Which of the crystals that contain bismuth reaches the wanted mean nearest-neighbour distance

Task: among 14 crystals that contain bismuth, find one whose mean nearest-neighbour distance is 2.564 Å, within 0.030 Å. The mean nearest-neighbour distance comes from PBEsol calculations in VASP, done one at a time. The table below gives the mean atomic mass of each candidate, known in advance.

| candidate | mean atomic mass (u) |
|---|---|
| Ta2FeBiO8 (Cm) | 63 |
| Li6BiSbO8 (P2) | 31 |
| Hf6CoBi2 (P-62m) | 172 |
| LiHfTiBiO6 (F-43m) | 54 |
| SrZrPd2Bi2 (R3m) | 135 |
| PdBi2 (I4/mmm) | 175 |
| LiPt4Bi2P (P4/mmm) | 155 |
| BiOF (R-3m) | 81 |
| Al2Ga2BiAs3 (Fmm2) | 78 |
| Lu2BiN (P4/nmm) | 143 |
| ScBiO3 (P4mm) | 60 |
| CdGeBiP (R3m) | 106 |
| ScMn2BiO6 (R3) | 46 |
| In12BiSb4AsP6 (Cm) | 97 |

In crystals that contain bismuth, as earlier results show, the mean nearest-neighbour distance mostly rises with the mean atomic mass: a higher mean atomic mass goes with a larger mean nearest-neighbour distance. This guides the search. For a start, Ta2FeBiO8 is taken. Its mean nearest-neighbour distance is 1.985 Å. Too low. The search moves to a higher mean atomic mass and takes Lu2BiN (143 u). Its result is 2.426 Å. The last two results, on a straight line, point to a mean atomic mass of about 168 u. Among those left, Hf6CoBi2 is closest with 172 u. Its result is 2.799 Å. A straight line through the last two results puts the target at a mean atomic mass of about 154 u. Of the remaining candidates, LiPt4Bi2P comes nearest, with 155 u, and gives 2.567 Å. The result meets the target value 2.564 Å. This crystal is the one sought, found after four runs.